This part of the data set asks at which pressure the lattice parameter c of ZnO (wurtzite) reaches 5.2062 Å, within 0.0070 Å. The answer comes from calculations with PET-OMat-S in UPET. Within this data set, results can only be looked up at 0, 4, 8 and 12 GPa.

Starting at 0 GPa, the calculation gives 5.3002 Å. So far the value is too high. It is known that pressure usually shortens the lattice parameters. This points to 4 GPa as the next setting, and the run there gives 5.2507 Å. A linear estimate from the last two runs gives about 7.6 GPa. The next run is therefore at 8 GPa, the nearest available setting, and the result is 5.2056 Å. Since this falls within the tolerance, the search is complete.